## Selecting one of the crystals of space group P4/mmm that contain nitrogen by its shear modulus

A shear modulus of 126 GPa, within 2 GPa, is sought among 16 crystals of space group P4/mmm that contain nitrogen. Candidates are calculated one after another with MACE-MPA-0 in MACE 0.3.16. The table lists the candidates with their formation energy. The values come from earlier calculations.

```
candidate  formation energy (eV/atom)
TiNbN2                         −1.350
ZrHfMo2N4                      −1.001
HfTi2NbN4                      −1.579
YSc2AlN4                       −1.545
HfNbN2                         −1.387
Ni8CN                           0.105
Cr6IrRuN2                      −0.260
Zn2Fe6BN                       −0.065
ZrTiN2                         −1.679
ZrHfV2N4                       −1.348
Hf3NbN4                        −1.619
YScN2                          −1.765
Co4Ni4CN                        0.148
Fe2Mo2N                        −0.017
Ca3AlN3                        −0.829
ZrNbCN                         −1.145
```

Among crystals of space group P4/mmm that contain nitrogen, a higher formation energy mostly goes with a lower shear modulus, according to earlier results. The search made use of this. ZrHfV2N4 is calculated first. Its shear modulus comes out as 102 GPa. This falls short of the target. YScN2 is chosen next, since its formation energy of −1.765 eV/atom is lower. The result is 143 GPa. A linear estimate from the last two results gives a formation energy of about −1.592 eV/atom. The closest remaining crystal is HfTi2NbN4, at −1.579 eV/atom. Its result is 125 GPa. The crystal meets the condition. The search took three runs.